# Which of the crystals of space group P2_1/c has the wanted band gap?

The question here is which of 14 crystals of space group P2_1/c reaches a band gap of 1.0 eV, give or take 0.2 eV. We calculated the band gap one candidate at a time, using r2SCAN+rVV10 in the unnamed code. From earlier calculations we already know the mean nearest-neighbour distance for every candidate. These values are shown here:

<table>
<tr><th>candidate</th><th>mean nearest-neighbour distance (Å)</th></tr>
<tr><td>SiHCl2</td><td>1.763</td></tr>
<tr><td>Y2Si2O7</td><td>1.738</td></tr>
<tr><td>FeAsSe</td><td>2.325</td></tr>
<tr><td>ZrO2</td><td>2.088</td></tr>
<tr><td>PdSeS</td><td>2.278</td></tr>
<tr><td>HgP4</td><td>2.243</td></tr>
<tr><td>HCCl2</td><td>1.434</td></tr>
<tr><td>FeAsS</td><td>2.235</td></tr>
<tr><td>MgSiO3</td><td>1.690</td></tr>
<tr><td>ZnGe2H6</td><td>1.633</td></tr>
<tr><td>BaSnS2</td><td>2.695</td></tr>
<tr><td>SiS2</td><td>2.131</td></tr>
<tr><td>TiO2</td><td>1.908</td></tr>
<tr><td>BiBr3</td><td>2.873</td></tr>
</table>

Among crystals of space group P2_1/c, earlier results show that a smaller band gap is mostly found where the mean nearest-neighbour distance is larger. This guided our choice.

For HgP4, our first candidate, we get a band gap of 0.7 eV. That falls short of the target. Moving to a smaller mean nearest-neighbour distance, we tried FeAsS at 2.235 Å, which gives 0.9 eV. So this is the crystal we were looking for.